A series of PBEsol calculations with GPAW 26.7.0 was used to identify the biaxial strain in the (001) plane at which the volume per atom of Rb2TiCu2S4 (P4_2/mcm) comes to 22.289 Å³, within 0.020 Å³. Calculations are available only at the following settings: -0.5, 0, +0.5 and +1 %.

The search started at +1 % with a result of 22.570 Å³. Because stretching a crystal usually gives it more volume, a value that is too high indicates on which side the target lies. The next run was therefore made at 0 % and yielded 22.299 Å³. With the target of 22.289 Å³ reproduced within the tolerance, the search is complete.